The aim here is a change in volume per atom of -2.1 % for Cd2GeSnO6 (R3), to within 0.3 %, by adjusting the pressure. Each trial is a calculation with PET-OMAD-S in UPET 0.3.1. It helps to keep in mind that the calculations cover just 4, 8, 12 and 16 GPa, and nothing beyond these settings.

At 12 GPa, the starting point, the result is -6.1 %. Since the result lies below the target and one run says nothing about the trend, a second run follows at 4 GPa. The result is -2.3 %. The value now falls within the accepted range around the target, so the search is complete after two runs.